Which of 12 crystals that contain titanium has a formation energy of -0.7256 eV/atom, within 0.0500 eV/atom? Runs with MACE-MPA-0 in MACE test one candidate at a time. Earlier calculations give the mean nearest-neighbour distance of each candidate. The table lists them.

\begin{tabular}{lr}
\hline
candidate & mean nearest-neighbour distance (Å) \\
\hline
TiW2N3 (P-6m2) & 2.1535 \\
TiAl2Co2 (I4mm) & 2.4937 \\
TiTaCo2 (P4/mmm) & 2.6206 \\
TiMo2SnS8 (C2/m) & 2.4508 \\
TiNbGe4 (F222) & 2.6644 \\
TiCo4W (R-3m) & 2.4635 \\
TiNiSiGe (Pmn2\_1) & 2.4566 \\
ZrTi3V2N6 (Pmm2) & 2.0845 \\
ZrTiN2 (P3m1) & 2.1973 \\
TiFe2C (Heusler) & 2.3051 \\
TiWC2 (Pmm2) & 2.1775 \\
Ti2Al5Ni (P2) & 2.6890 \\
\hline
\end{tabular}

The choice uses a trend seen before in crystals that contain titanium. Crystals of this kind with a larger mean nearest-neighbour distance mostly have a higher formation energy.

TiTaCo2 is calculated first. The formation energy is -0.2372 eV/atom.

This is too high. The next choice is TiMo2SnS8, whose mean nearest-neighbour distance is smaller, at 2.4508 Å. It gives -0.6706 eV/atom.

The last result is too high, so the search moves to a smaller mean nearest-neighbour distance. TiFe2C (2.3051 Å) gives 0.4071 eV/atom.

The result for TiFe2C moved away from the target. This goes against the rule of thumb. So the mean nearest-neighbour distance is not all that counts. The search goes on. Because the value exceeds the target, ZrTi3V2N6 is tried next, since its mean nearest-neighbour distance of 2.0845 Å is smaller. It returns -1.4838 eV/atom.

A straight line through the last two results puts the target at a mean nearest-neighbour distance of about 2.1730 Å. Of the candidates left, TiWC2 comes nearest with 2.1775 Å, and it gives -0.2550 eV/atom.

A linear estimate places the target near a mean nearest-neighbour distance of 2.1419 Å. The next candidate is TiW2N3 (2.1535 Å), the closest of those remaining, with a result of -0.7045 eV/atom.

It matches -0.7256 eV/atom within the tolerance. The search ends with this crystal.